Calculations with PBEsol in VASP 6.6.1 are used to determine the strain along [100] under uniaxial stress at which ZnWO4 (P2/c) reaches a uniaxial stress of 1.090 GPa, allowing a deviation of 0.200 GPa. Calculations are available only at -1.5, -0.75, +0.75 and +1.5 %, so the answer can be given only in terms of these settings.

The first setting tried is -1.5 %, which gives -2.304 GPa. It is established that more stretching needs more tensile stress. As the value found up to this point is too low, the search continued at -0.75 %, where the calculation gave -1.155 GPa. From a straight line through the last two results, the target should be reached at about +0.72 %, and the run at the nearest available setting, +0.75 %, yields 1.146 GPa. No further calculation is required, as this result already lies within the tolerance.